Searching single layers for a given in-plane Young's modulus

This page records a search among 10 single layers for an in-plane Young's modulus of 274 N/m (tolerance 4 N/m). Each candidate was calculated individually with WC as implemented in SIESTA 5.4.2.

For each candidate, the mean nearest-neighbour distance has already been calculated. These values are collected below.

| candidate | mean nearest-neighbour distance (Å) |
|---|---|
| MoSeS | 2.4552 |
| CdCl2 | 2.6352 |
| TaS2 | 2.4676 |
| WSeS | 2.4626 |
| BN | 1.4574 |
| FeCl2 | 2.4390 |
| FeI2 | 2.7952 |
| FeBr2 | 2.5894 |
| PbSe | 2.8289 |
| BSb | 2.1575 |

Earlier results for single layers show that those with a larger mean nearest-neighbour distance mostly have a lower in-plane Young's modulus. This tendency guides the choice of the next candidate.

A first calculation on MoSeS yields 119 N/m. To raise the result, a candidate with a smaller mean nearest-neighbour distance is needed. BN, at 1.4574 Å, gives 274 N/m. This crystal meets the target within the tolerance and is the one sought.